Which strain along [0001] under uniaxial stress brings the volume per atom of ZnCdSeS (P3m1) to its target value

We have been determining, by calculation with LDA in CP2K 2026.2, which strain along [0001] under uniaxial stress gives ZnCdSeS (P3m1) a volume per atom of 23.09 Å³ to within 0.02 Å³. Only the settings 0, +1.2, +2.4 and +3.6 % were available for runs, and no values between them have been computed.

At 0 %, the first calculation returned 22.88 Å³.

The value obtained so far was too low, and since stretching a crystal usually gives it more volume, the search moved to +2.4 %, which gave 23.08 Å³. This lies within the tolerance, so the search ended here after two runs.